# The share of Ni replaced by Co that brings Al4Ni3Pt (P4/mmm) to the wanted density

For Al4Ni3Pt (P4/mmm), I look for the share of Ni replaced by Co at which the density comes to 7.86 g/cm³, within 0.01 g/cm³, using PBE in VASP 6.6.1. Keep in mind that the setup allows 0, 33.3, 66.7 and 100 % and nothing else.

The first result, at 100 %, is 8.04 g/cm³. The first run was made at an extreme of the available settings, and the value obtained was too high. Only the settings on one side therefore remain, and 66.7 % is taken next. It gives 7.96 g/cm³.

A straight line through the last two results points to about 25 %. I run 33.3 %, the closest setting available, and it gives 7.86 g/cm³. That is within the tolerance, and the search stops here.